**Screening crystals that contain molybdenum by electron–phonon coupling constant**

The task is to identify which of 11 crystals that contain molybdenum has an electron–phonon coupling constant within 0.02 of 0.34, calculating the electron–phonon coupling constant with PBEsol in the unnamed plane-wave code for one candidate at a time.

Earlier calculations give the Fermi velocity of each candidate, listed below.

| candidate | mean Fermi velocity (×10⁵ m/s) |
|---|---|
| VMo (CsCl type) | 6.925 |
| WMo3 (Immm) | 7.047 |
| WMoB (P3m1) | 5.779 |
| PtWMo2 (P4/mmm) | 6.057 |
| TiNbMo2 (P2/m) | 3.919 |
| GaMo2C (R3m) | 4.604 |
| Mo2SiC (Pmm2) | 4.056 |
| Nb2Mo (P-3m1) | 5.587 |
| TaMoCO (P3m1) | 3.824 |
| VMo2 (I4/mmm) | 6.936 |
| VMoC2 (P-3m1) | 3.154 |

The search draws on a trend seen earlier for crystals that contain molybdenum: a higher Fermi velocity mostly comes with a smaller electron–phonon coupling constant. Candidate 1, GaMo2C, yields 0.43. That is too high, so a crystal with a higher Fermi velocity comes next: Nb2Mo, with a Fermi velocity of 5.587 ×10⁵ m/s. It gives 0.47. For Nb2Mo, the rule of thumb fails: the result moved away from the target. The Fermi velocity alone does not settle the matter, so the search goes on. Since the value is above the target, the next candidate has a higher Fermi velocity: WMoB at 5.779 ×10⁵ m/s, giving 0.34. The search ends with WMoB, whose value of 0.34 is within tolerance.